### A search through crystals that contain vanadium for a wanted value of density

The task is to find, among 11 crystals that contain vanadium, one whose density is 4.1 g/cm³ to within 0.2 g/cm³. Each candidate is calculated in turn with r2SCAN in VASP 6.6.1. For each candidate, the mean atomic mass is known in advance. It is listed here.

\begin{tabular}{lrr}
\hline
candidate & structure & mean atomic mass (u) \\
\hline
Ba2VInO6 & P4/mmm & 53.6 \\
VHO2 & Cmcm & 21.0 \\
Zr3VN4 & Pm-3m & 47.6 \\
VMoN2 & Pmm2 & 43.7 \\
V2Ni5Pd5 & Pmmm & 77.3 \\
Ta2Nb5VN8 & P3m1 & 61.8 \\
VCdO3 & Pnma & 42.3 \\
TaVC & P3m1 & 81.3 \\
ZrV2N3 & I4/mmm & 39.2 \\
TiVN2 & Pmm2 & 31.7 \\
TiV2WO8 & P2 & 38.5 \\
\hline
\end{tabular}

Among crystals that contain vanadium, a higher mean atomic mass mostly goes with a higher density, according to earlier results. This helps us choose the next candidate. A calculation for VCdO3 comes first and yields 6.6 g/cm³. Since the value is too high, we look for a lower mean atomic mass. VHO2, at 21.0 u, gives 4.1 g/cm³. Since this crystal meets the target, the search is finished after two runs.